We look for a crystal with a band gap of 0.9 eV, allowing 0.1 eV, among 8 crystals that contain cadmium. One candidate at a time is calculated with r2SCAN in GPAW. The following table gives the known mean atomic mass of every candidate.

```
candidate	mean atomic mass (u)
Ca10ZnCdO12 (C2/m)	32
CdCl2 (Pnnm)	61
Zn2CdS3 (I-4m2)	57
CdSnBi2 (I-42d)	162
CdSiN2 (R3m)	42
ScAlCdTe4 (I-4)	99
CdHg3S4 (P-43m)	105
MnCdS2 (Cm)	58
```

For crystals that contain cadmium, previous results suggest a simple guide: where the mean atomic mass is higher, the band gap is mostly smaller. The candidates are picked with this in mind.

We begin with Ca10ZnCdO12. Its band gap comes out as 3.8 eV. Because this is too high, we try ScAlCdTe4, which has a higher mean atomic mass (99 u), and obtain 1.5 eV. A linear estimate through the last two results gives a mean atomic mass of about 116 u. Next is CdHg3S4, with 105 u, the closest among the remaining candidates. The result is 0.3 eV. After three runs, the search ends without a match. The results so far and the rule that guided the search place the wanted crystal at a mean atomic mass between 99 u and 105 u, yet none of the untried candidates falls in that range. The closest result was that of ScAlCdTe4, at 1.5 eV.